## Finding the biaxial strain in the (001) plane that gives Fe5Ni2 (C2/m) a chosen in-plane stress

Using PBE in VASP 6.6.1, I searched for the biaxial strain in the (001) plane at which Fe5Ni2 (C2/m) has an in-plane stress of 5.4 GPa, with a tolerance of 0.7 GPa. Because the available runs cover just -2.4, -1.2, +1.2 and +2.4 %, the question can only be answered to the resolution of these settings.

The search began with a run at -2.4 %, giving -8.9 GPa. It is known that more stretching needs more tensile stress. As the result up to this point was too low, this pointed towards +1.2 %, which gave 4.0 GPa. The change was in the right direction but too small, so a run was made further along at +2.4 %, giving 7.3 GPa. The search found no setting within the tolerance. The results for +1.2 % and +2.4 %, which are neighbours, lie on either side of the target of 5.4 GPa. Of these, +1.2 % is closer, with 4.0 GPa. By linear interpolation, the target would be reached at about +1.7 %.